This search concerns 13 crystals that contain zirconium, of which one with a minimum direct gap within 0.030 eV of 2.325 eV is to be found. Each candidate is evaluated separately in FLEUR MaX-R8.1 with PBE. The crystal structures used here had previously been relaxed with PBE+D3(BJ).

The mean atomic mass is known for all candidates, as shown in the table.

| candidate | mean atomic mass (u) |
|---|---|
| ZrSn4Se2S8 (P3m1) | 65.4 |
| ZrHf3Se2S6 (Pm) | 81.4 |
| ZrSnSe3S (P3m1) | 79.8 |
| Zr3SeS5 (P3m1) | 57.0 |
| ZrSnSeS3 (P3m1) | 64.2 |
| ZrSnO4 (P-3m1) | 45.7 |
| ZrSeS (P3m1) | 67.4 |
| ZrS2 (P6_3mc) | 51.8 |
| ZrHfS4 (C2/m) | 66.3 |
| ZrS2 (CdI2 type) | 51.8 |
| ZrHf2Se5S (P3m1) | 97.2 |
| ZrPtS4 (P2/m) | 69.1 |
| ZrHf2TiS8 (P2/m) | 62.7 |

The choice of candidates is guided by earlier results for crystals that contain zirconium, in which a higher mean atomic mass mostly goes with a smaller minimum direct gap.

Starting with ZrSnSeS3, a value of 1.278 eV was obtained. As the last result is too low, ZrSnO4, with a lower mean atomic mass (45.7 u), was calculated next and gave 2.318 eV. The target of 2.325 eV is thereby met within the tolerance, and this crystal is identified as the one sought.